A target band gap among crystals of space group Cmc2_1

Which of these 10 crystals of space group Cmc2_1 reaches a band gap of 1.27 eV, within 0.10 eV? We find out by running PBE in CP2K on one candidate after another. The crystal structures had been relaxed beforehand, using PBEsol.

Each candidate's mean atomic mass is known in advance, and the table lists it.

| candidate | mean atomic mass (u) |
|---|---|
| MoP2 | 52.6 |
| Ag2GeS3 | 64.1 |
| Rb2S3 | 53.4 |
| Si2As2O | 44.4 |
| LiSi2N3 | 17.5 |
| Cs2Se3 | 100.5 |
| MnTe | 91.3 |
| Ti2N2O | 27.9 |
| TaVO4 | 49.3 |
| ScTaO4 | 48.3 |

Earlier results give a guide for crystals of space group Cmc2_1: when the mean atomic mass is higher, the band gap is mostly smaller.

Our first calculation, for ScTaO4, gives 3.50 eV.

Above the target, so we choose MnTe, whose mean atomic mass of 91.3 u is higher, and obtain 1.31 eV.

Close enough to 1.27 eV. This crystal is the one we were after.